We want to find the thickness of a film with (100) faces at which RuO2 (rutile) has a mean nearest-neighbour distance of 1.9401 Å, with a tolerance of 0.0020 Å. To do this, we run SevenNet-l3i5 calculations in SevenNet at several settings. The calculations can only be run at the following settings: 4.5, 6.7, 8.9 and 11.2 Å.

Our first calculation is at 8.9 Å. The result is 1.9319 Å. The value is too low so far. Since one result says nothing about the direction, we try a second setting, 11.2 Å, and obtain 1.9397 Å. That is close enough to the target of 1.9401 Å, and no further runs were needed. In total the search took two runs.